Finding the shear strain between [001] and [110] that gives ZnS (zinc blende) a target mean nearest-neighbour distance

This page tracks a search for the shear strain between [001] and [110] that brings the mean nearest-neighbour distance of ZnS (zinc blende) to 2.3338 Å within 0.0010 Å, with each run done in LAMMPS 22 Jul 2025 at the Stillinger-Weber level. The settings open to us are 0, +2.25, +4.5 and +6.75 %, and no runs are possible in between.

The first run, at 0 %, gives 2.3409 Å.

The first run used the setting at the very end of the range, and its result came out too high. That leaves only the settings on one side of it, so the next run used +2.25 %, which gave 2.3338 Å.

With that, the result sits within the tolerance of the target, and the search closes after two runs.